The question addressed is which share of O replaced by S brings the maximum gap near the Fermi level of SrSnO3 (Imma) to 4.10 eV, within 0.03 eV. Answers are obtained from HISS calculations carried out in the unnamed plane-wave code. Within this study, a crystal can be evaluated at 0, 2.78, 4.17 and 16.67 % only.

A first calculation is made at 4.17 % and returns 4.03 eV. The value is too low. Since one run alone does not indicate the direction, a further calculation is performed at 0 %. It yields 4.83 eV. The target lies between the results at 0 % and 4.17 %, so the next run is made at 2.78 %, between the two. It gives 4.10 eV. With this result inside the tolerance, the search is complete after three runs.